Search for the pressure that gives InI (Cmcm) a target lattice parameter a

The question is at which pressure the lattice parameter a of InI (Cmcm) reaches 4.6336 Å, within 0.0100 Å. Calculations with r2SCAN in VASP 6.6.1 answer it. No runs can be made at settings other than 0, 1.5, 3 and 6 GPa.

Run 1: 0 GPa. Result: 4.8803 Å. The last result was too high. It follows from physics that pressure usually shortens the lattice parameters. The search accordingly proceeds to 1.5 GPa. The run gives 4.7990 Å. By a straight line through the last two points, the target lies near 4.6 GPa. 6 GPa is the nearest setting available. It yields 4.6327 Å. The tolerance is met. The search concludes with three runs in total.